Among 13 crystals that contain hafnium, a crystal with an effective hole mass of 1.461 mₑ, within 0.100 mₑ, was sought. The effective hole mass was calculated for one candidate at a time with PBE in VASP 6.6.1. The candidates and their minimum direct gaps, as obtained in earlier calculations, are as follows.

\begin{tabular}{lr}
\hline
candidate & minimum direct gap (eV) \\
\hline
Zr2HfSiO8 (Pmm2) & 1.627 \\
Hf2SiSnO8 (Cmm2) & 2.728 \\
HfSi2SnO8 (P3) & 3.345 \\
HfSi2GeO8 (P3m1) & 3.907 \\
ZrHfTi2O8 (P-1) & 2.121 \\
Hf3Ge3N8 (P-6) & 1.499 \\
HfGeO4 (Pnc2) & 3.035 \\
HfGeO4 (I-4m2) & 3.104 \\
HfTi2Ni3Sn3 (Imm2) & 0.592 \\
HfPbO3 (I4/m) & 2.459 \\
Sr2Hf3PbO9 (P4/mmm) & 3.180 \\
ZrHfSiGeO8 (Cm) & 3.807 \\
ZrHf2Pb3O9 (Pm) & 2.857 \\
\hline
\end{tabular}

Within crystals that contain hafnium, earlier results link a larger minimum direct gap to a larger effective hole mass in most cases. The candidates were chosen on this basis.

For Hf2SiSnO8, the first candidate, the calculated effective hole mass is 2.036 mₑ. Since the value exceeds the target, ZrHfTi2O8 was taken next because of its smaller minimum direct gap of 2.121 eV. The result is 2.846 mₑ. ZrHfTi2O8 moved the result away from the target. The minimum direct gap thus does not fully govern the outcome, and the search was continued. To lower the result, a candidate with a smaller minimum direct gap was selected: HfTi2Ni3Sn3, with 0.592 eV. It gives 0.812 mₑ. To raise the result, a candidate with a larger minimum direct gap was selected: Hf3Ge3N8, with 1.499 eV. It gives 1.332 mₑ. A straight line through the last two results puts the target at a minimum direct gap of about 1.724 eV. Of the remaining candidates, Zr2HfSiO8 (1.627 eV) comes nearest and gives 1.441 mₑ. This crystal meets the criterion, and the search stops here.